## Selecting one of the films that contain iridium by its density of states near the Fermi level

Among 8 films that contain iridium, I searched for one whose density of states near the Fermi level equals 0.7 states/eV per atom to within 0.1 states/eV per atom, using PBEsol calculations in VASP, one candidate at a time. From earlier calculations, I have the following values of mean nearest-neighbour distance for the candidates.

```
candidate      crystal structure                     film  mean nearest-neighbour distance (Å)
Al3Rh2Ir(001)               C2/m                   19.0 Å                                 2.54
Rh2Ir3W5(100)                  –  11 Å, Rh at the surface                                 2.65
NbIrSi(001)                 Pnma                   14.5 Å                                 2.48
Zr2Ir(101)                I4/mcm                    4.3 Å                                 2.57
Al2CuIr(110)              P4/mmm                    6.3 Å                                 2.54
IrSnO4(110)               I4_1md                    6.9 Å                                 1.97
CuIr(11-20)                 R-3m                    6.7 Å                                 2.54
PtIrSi2(010)              Pmc2_1                   18.1 Å                                 2.39
```

To choose among the candidates, I relied on earlier results for films that contain iridium: in these, the density of states near the Fermi level is mostly higher where the mean nearest-neighbour distance is larger.

Starting with PtIrSi2(010), I obtain 0.2 states/eV per atom.

Since the result falls short of the target, the next candidate has a larger mean nearest-neighbour distance. I took Rh2Ir3W5(100) (2.65 Å) and obtained 0.7 states/eV per atom.

That is within the tolerance of the target, and I stopped the search at this crystal.